Which of the crystals that contain silicon has the wanted mean nearest-neighbour distance

Among 11 crystals that contain silicon, one is sought whose mean nearest-neighbour distance lies within 0.02 Å of 2.66 Å. Candidates are calculated one after the other, using PET-OMAD-S in UPET.

The mean atomic mass is available for all candidates before the search. The list follows.

| candidate | structure | mean atomic mass (u) |
|---|---|---|
| Si3GeC4 | P-43m | 25.62 |
| ZrTi3Si3Ge | Pm | 48.96 |
| Si7Sn5 | P3m1 | 65.85 |
| SiSn3 | P3m1 | 96.05 |
| Si5Sn3 | P3m1 | 62.07 |
| Si6GeSn4C | C2 | 60.67 |
| Si5GeC2 | P-42m | 29.63 |
| SiPbC2 | P3m1 | 64.83 |
| ZrHfTi3W3Si8 | Pmm2 | 74.34 |
| VSi2 | P6_422 | 35.70 |
| Al4SiC2 | R-3m | 22.86 |

Earlier results for crystals that contain silicon show that a higher mean atomic mass mostly goes with a larger mean nearest-neighbour distance. This guides the choice of candidates.

The search starts with VSi2. The result is 2.47 Å. This is too low. A crystal with a higher mean atomic mass is next: ZrTi3Si3Ge, with 48.96 u. It gives 2.52 Å. Too low. Si6GeSn4C is chosen next for its higher mean atomic mass of 60.67 u. The result is 2.32 Å. The result for Si6GeSn4C moved away from the target, against the rule of thumb. The mean atomic mass is not all that counts. As the value is too low, I went on to SiSn3, whose mean atomic mass of 96.05 u is higher. The calculation gives 2.66 Å. The search ends with this crystal, after four runs. Its result is within the tolerance.